The question is which of 14 crystals that contain sulfur has a maximum zone-centre phonon frequency without LO shift of 351 cm⁻¹, within 10 cm⁻¹. I calculated the maximum zone-centre phonon frequency without LO shift with PET-MAD-S 1.6 in UPET, one candidate at a time. Here is the mean nearest-neighbour distance for each candidate, taken from earlier calculations:

```
candidate     structure  mean nearest-neighbour distance (Å)
TeSO6               R-3                                 1.70
Sn6Te2SeS3         C2/m                                 2.88
SnPbSeS             R3m                                 2.97
Mg4TeS3              Cm                                 2.50
Al2TeS             Fmmm                                 2.57
Hg3Pb2S5          I-4m2                                 2.66
Pb5Te3SeS          I4mm                                 3.08
Sn3Pb4Se2S5         R3m                                 2.97
ZnPbS2           I4/mcm                                 2.57
Sn7Se5S2           C2/m                                 2.96
Cs4SnS4           P-43m                                 2.91
Hg3SeS2           I-4m2                                 2.59
Au2HgSnTe2S2       Fmm2                                 2.56
Sn5PbS6            C2/m                                 2.86
```

The earlier results for crystals that contain sulfur point to a trend: a larger mean nearest-neighbour distance mostly goes along with a lower maximum zone-centre phonon frequency without LO shift. That's what guides the choice here. The first calculation is for Cs4SnS4. It gives 318 cm⁻¹. Too low. Moving to a smaller mean nearest-neighbour distance, the next candidate is Sn5PbS6 (2.86 Å), which gives 221 cm⁻¹. Sn5PbS6 went in the opposite direction to what the mean nearest-neighbour distance suggested, so the mean nearest-neighbour distance is only a rough guide. Since the result is below the target, I picked a crystal with a smaller mean nearest-neighbour distance, Hg3SeS2 with 2.59 Å, and got 239 cm⁻¹. Since the result is below the target, I picked a crystal with a smaller mean nearest-neighbour distance, Au2HgSnTe2S2 with 2.56 Å, and got 287 cm⁻¹. The value falls short, so the search moves to a smaller mean nearest-neighbour distance. Mg4TeS3, with 2.50 Å, comes out at 345 cm⁻¹. This one meets the target of 351 cm⁻¹, so the search ends here after five runs.